**Selecting from crystals of space group I4/m by formation energy**

Our target is a formation energy of −3.123 eV/atom, with a tolerance of 0.100 eV/atom. The candidates are 12 crystals of space group I4/m. We compute their formation energies one by one with PBEsol in VASP 6.6.1. Each candidate's mean atomic mass is given below. These values are known before the search begins.

| candidate | mean atomic mass (u) |
|---|---|
| Ti5Te4 | 83.30 |
| HfRuPb2O6 | 79.00 |
| Sr2HfSnO6 | 56.84 |
| Sr2HfTiO6 | 49.76 |
| Li4WO4 | 30.62 |
| Zr5Te4 | 107.39 |
| Ba2WPbO6 | 76.17 |
| Hf5Te4 | 155.87 |
| ZrHfPb2O6 | 78.01 |
| Mo5As4 | 86.60 |
| Lu2TiAlO6 | 52.08 |
| Fe4Ni | 56.41 |

Earlier results give us a guide for crystals of space group I4/m. The mean atomic mass and the formation energy mostly rise together in them. So a higher mean atomic mass points to a higher formation energy. The search begins with Zr5Te4, which gives −0.918 eV/atom. The last result lies above the target. We pick Sr2HfTiO6, since its mean atomic mass of 49.76 u is lower. Its result is −3.387 eV/atom. A straight line through the last two results puts the target at a mean atomic mass of about 55.92 u. Of the remaining crystals, Fe4Ni comes nearest, with 56.41 u. It gives 0.041 eV/atom. We are above the target. We therefore move to a lower mean atomic mass. The candidate Lu2TiAlO6 has 52.08 u and gives −3.188 eV/atom. The tolerance is met. We have found the crystal after four runs.